Among 9 crystals of space group Pmm2, we look for one that reaches a minimum direct gap of 1.4 eV, within 0.1 eV, calculating each candidate with LDA in GPAW.

Earlier calculations give the formation energy of each candidate, as the following table lists.

| candidate | formation energy (eV/atom) |
|---|---|
| SrZr2PbO6 | -3.23 |
| Be2Cd2SeS3 | -0.79 |
| NbPb2BiO6 | -1.90 |
| Zr3SiO8 | -3.47 |
| Al3InSbP3 | -0.36 |
| Zr3TiO8 | -3.70 |
| ZrTiI2N2 | -1.67 |
| BaSrZr2O6 | -3.66 |
| TiSnPb2O6 | -2.16 |

Among crystals of space group Pmm2, a higher formation energy mostly goes with a smaller minimum direct gap, as earlier results show. The search uses this to choose its candidates.

For Zr3TiO8, the first candidate, the calculated minimum direct gap is 2.8 eV.

Too high, so we pick a crystal with a higher formation energy, namely TiSnPb2O6 at -2.16 eV/atom. It yields 2.4 eV.

The result lies above the target. We therefore turn to Be2Cd2SeS3, whose formation energy of -0.79 eV/atom is higher, and obtain 1.4 eV.

This value meets the target of 1.4 eV, so the search has found its crystal.